The question is at which pressure the Fermi velocity of MnGaNiPt (F-43m) reaches 4.452 ×10⁵ m/s, within 0.008 ×10⁵ m/s. Calculations with LDA in GPAW answer it. Before these calculations, all structures had been relaxed with PBEsol. Runs are available only at 0, 4, 8 and 12 GPa.

Starting at 0 GPa, the calculation gives 4.552 ×10⁵ m/s. The starting setting was the most extreme one available. Its value exceeded the target. Settings on the far side do not exist, so the search moved the other way. With 4 GPa, the value is 4.503 ×10⁵ m/s.

From a straight line through the last two runs, the target lies at about 8.2 GPa. At 8 GPa, the nearest setting, the result is 4.450 ×10⁵ m/s. No further runs are needed. The tolerance is met.

Below is a table of all runs from this description, listed in order of execution.

| pressure (GPa) | mean Fermi velocity (×10⁵ m/s) |
|---|---|
| 0 | 4.552 |
| 4 | 4.503 |
| 8 | 4.450 |